The question is which of 13 crystals that contain mercury has a minimum optical phonon frequency of 17.00 cm⁻¹, to within 1.00 cm⁻¹. The minimum optical phonon frequency is calculated for one candidate at a time with SIESTA at the PBE+D3 level.

From earlier work, the volume per atom is available for each of the candidates, and is collected in the following table.

```json
[
  {"candidate": "Cd2HgTe3", "structure": "P3m1", "volume per atom (Å³)": 35.599},
  {"candidate": "ZnHg2Te3", "structure": "Imm2", "volume per atom (Å³)": 33.177},
  {"candidate": "HgCdTe2", "structure": "P-4m2", "volume per atom (Å³)": 34.346},
  {"candidate": "HgTe", "structure": "P3_221", "volume per atom (Å³)": 30.518},
  {"candidate": "CdHgS2", "structure": "P-4m2", "volume per atom (Å³)": 25.056},
  {"candidate": "MgHgS2", "structure": "P-4m2", "volume per atom (Å³)": 24.288},
  {"candidate": "HgCdSe2", "structure": "P3m1", "volume per atom (Å³)": 28.527},
  {"candidate": "Ba2ZnHgO4", "structure": "P4/mmm", "volume per atom (Å³)": 18.897},
  {"candidate": "MgHgS2", "structure": "R3m", "volume per atom (Å³)": 24.379},
  {"candidate": "Mg2CdHg2S5", "structure": "I-4m2", "volume per atom (Å³)": 24.568},
  {"candidate": "ZnHgSe2", "structure": "P3m1", "volume per atom (Å³)": 25.727},
  {"candidate": "MgHgI4", "structure": "P-4m2", "volume per atom (Å³)": 41.468},
  {"candidate": "MgZnHgTe3", "structure": "P3m1", "volume per atom (Å³)": 32.765}
]
```

Among crystals that contain mercury, a larger volume per atom has generally gone together with a lower minimum optical phonon frequency in earlier results. The search makes use of this.

For Mg2CdHg2S5, the first crystal calculated, the minimum optical phonon frequency is 22.47 cm⁻¹.

To lower the result, a candidate with a larger volume per atom is needed, and ZnHgSe2 (25.727 Å³) is calculated next, giving 20.78 cm⁻¹.

The value lies above the target, and HgCdSe2, whose volume per atom of 28.527 Å³ is larger, is tried next. The result is 20.75 cm⁻¹.

This is too high, so a crystal with a larger volume per atom is taken next: HgTe, whose volume per atom is 30.518 Å³. It gives 22.49 cm⁻¹.

That HgTe moves the result away from the target indicates that the volume per atom is only a partial guide. The search is continued. Being too high, the result points towards a larger volume per atom. The choice falls on MgZnHgTe3 (32.765 Å³), which gives 21.34 cm⁻¹.

On a linear estimate from the last two results, the target corresponds to a volume per atom of roughly 41.245 Å³. The closest remaining candidate is MgHgI4, at 41.468 Å³, which yields 16.52 cm⁻¹.

This is the crystal that was looked for, and no further candidates need be examined.